# Pressure needed for a given lattice parameter a of Al3Ga3WO12 (R3)

For Al3Ga3WO12 (R3), the pressure is adjusted until the lattice parameter a comes to 8.6679 Å, within 0.0060 Å. The lattice parameter a is calculated with PBEsol in ABINIT 10.8.3. Runs are available only at 0, 3, 6 and 9 GPa.

Run one is at 0 GPa and gives 8.7505 Å.

The last result was too high. The next setting was chosen on the side indicated by a known effect. That effect is that pressure usually shortens the lattice parameters. With 6 GPa, the value is 8.6721 Å. This value lies close enough to the target of 8.6679 Å. The search is complete.